Our task is to find the biaxial strain in the (001) plane that brings the mean nearest-neighbour distance of Co3Pd (C2/m) to 2.4355 Å, within 0.0020 Å. Each trial is a calculation with PBEsol, run in VASP 6.6.1. The choice is restricted. Runs are possible at -1.5, -0.75, 0, +0.75 and +1.5 %, and not at values in between.

The search begins at 0 %, and this run gives 2.4400 Å. Here the result is too high. Since stretching a crystal usually moves its atoms apart, we can tell where to look rather than guess. The next run uses -1.5 %, and it yields 2.4208 Å.

The target lies between the results at -1.5 % and at 0 %. So the next run is at -0.75 %, between the two. It gives 2.4309 Å. The settings -0.75 % and 0 % are neighbours, and the target of 2.4355 Å lies between their results. Neither result is within the tolerance, though. The closest is 0 %, with 2.4400 Å. A straight line between the two results reaches the target at about -0.37 %.

The following table sums up the runs. They are listed in the same order as they were performed.

| strain (%) | mean nearest-neighbour distance (Å) |
|---|---|
| 0 | 2.4400 |
| -1.5 | 2.4208 |
| -0.75 | 2.4309 |